# Searching crystals of two elements for a target shortest interatomic distance

Which of these 16 crystals of two elements has a shortest interatomic distance of 2.80 Å, within 0.03 Å? We calculate the shortest interatomic distance one candidate at a time with PBEsol in the unnamed code.

The mean atomic mass is already known for every candidate and is listed below.

```
candidate,mean atomic mass (u)
NaF (rock salt),20.99
InSb (Cmcm),118.29
YP (zinc blende),59.94
In2O3 (P-3m1),55.53
TiS (CsCl type),39.96
NiSb (NiAs type),90.23
InSb (zinc blende),118.29
SiC (P6_3mc),20.05
Ti2C (Fd-3m),35.91
Co2Si (Pnma),48.65
MgO (wurtzite),20.15
ZnS (R3m),48.72
MnAu2 (I4/mmm),149.63
NiSi2 (Fm-3m),38.29
GaAs (zinc blende),72.32
InPd3 (Cu3Au type),108.52
```

In earlier results for crystals of two elements, those with a higher mean atomic mass have tended to show a larger shortest interatomic distance, and we use that to choose the next candidate.

The first candidate is GaAs, and it gives 2.45 Å. To bring the value up to the target, we chose a crystal with a higher mean atomic mass, namely InSb (Cmcm) at 118.29 u. The result is 2.96 Å. A linear estimate from the last two results points to a mean atomic mass near 103.87 u. The nearest remaining candidate is InPd3 (108.52 u), which gives 2.81 Å. So this is the crystal we were looking for, and the search ends after three runs.